We look for the pressure that brings the volume per atom of Ti2SiSnO8 (Pmmm) to 10.08 Å³ (tolerance 0.03 Å³), calculating with PBEsol in VASP. Runs are restricted to 0, 4, 8 and 16 GPa, and no other settings can be requested.

The first run, at 0 GPa, gives 10.28 Å³. So far the result is too high. It is known that pressure lowers the volume per atom, so 8 GPa is the next setting to try. It gives 9.94 Å³. A linear estimate from the last two points puts the target near 4.7 GPa. We run at 4 GPa, the closest setting, and get 10.10 Å³. This meets the target of 10.08 Å³ within tolerance, and the search ends after three runs in total.